Searching crystals that contain sodium for a wanted volume per atom

The task is to find which of 11 crystals that contain sodium has a volume per atom of 7.8 Å³, within 0.9 Å³. For this, the volume per atom of one candidate after another is calculated with PBE, using VASP. For all candidates, the mean atomic mass is known in advance. It is given in the table below.

| candidate | mean atomic mass (u) |
|---|---|
| NaInTe2 (I4/mcm) | 98.25 |
| Na4SiCO6 (C2) | 19.00 |
| Na2HfWO6 (R-3) | 50.43 |
| NaSc2AgTe4 (P4/mmm) | 91.40 |
| Ba2NaLiBi2 (P-62m) | 120.42 |
| NaAgSe (I4/mmm) | 69.94 |
| Na6TaNbO16 (C2) | 27.82 |
| Na2MnO3 (C2/m) | 24.82 |
| Na2ZnS2 (P2_1/c) | 35.10 |
| NaFeSn (P6_3/mmc) | 65.85 |
| NaLiB2O4 (C2) | 14.44 |

In earlier results for crystals that contain sodium, crystals with a higher mean atomic mass mostly showed a larger volume per atom. Candidates are therefore picked with this trend in mind.

To begin with, the volume per atom of NaSc2AgTe4 is calculated. It is 26.9 Å³. A lower mean atomic mass should bring the value down, so Na2MnO3 is chosen, with 24.82 u. Its result is 10.7 Å³. The result lies above the target. For this reason NaLiB2O4 is taken next, as its mean atomic mass is lower (14.44 u). A value of 8.1 Å³ is obtained. Since the result is close enough to the target, 7.8 Å³, this crystal is taken as the answer.